The in-plane stress of HfO2 (P2_1/c) is to be brought to -3.731 GPa, within 0.800 GPa, by choosing the biaxial strain in the (001) plane. The calculations use VASP 6.6.1 with PBE. Calculations can be done at -2, -1, +1 and +2 % and at no other setting.

At +1 %, the first run gives 3.951 GPa. It is known that more stretching needs more tensile stress. With the current value too high, the search continues at -2 %, which yields -8.414 GPa. By a linear estimate from the last two runs, the target lies at about -0.9 %. The next run is at -1 %, the nearest available setting, and gives -4.150 GPa. With this value the target of -3.731 GPa is met, and no further run is needed.